Which biaxial strain in its plane gives InSe (single layer) a film height of 5.389 Å, within 0.009 Å? We find out by calculation with vdW-DF-C09 in SIESTA. Only the settings 0, +1.2, +2.4 and +4.8 % are open to us.

First run: at 0 %, the result is 5.417 Å.

The search starts at the edge of the range of settings. That first value is already too high. So every remaining candidate lies on one side. Next comes +2.4 %. The result is 5.320 Å.

Fitting a straight line to the last two runs gives about +0.7 %. So the next run is at +1.2 %. It gives 5.370 Å.

Consider the neighbours 0 % and +1.2 %. One result lies below 5.389 Å, the other above. Both lie outside the tolerance. The closer of the two is +1.2 %, at 5.370 Å. Drawing a straight line between them gives about +0.7 % for the target.

Below, each run appears once, in the order in which it was made.

\begin{tabular}{lr}
\hline
strain (\%) & height (Å) \\
\hline
0 & 5.417 \\
2.4 & 5.320 \\
1.2 & 5.370 \\
\hline
\end{tabular}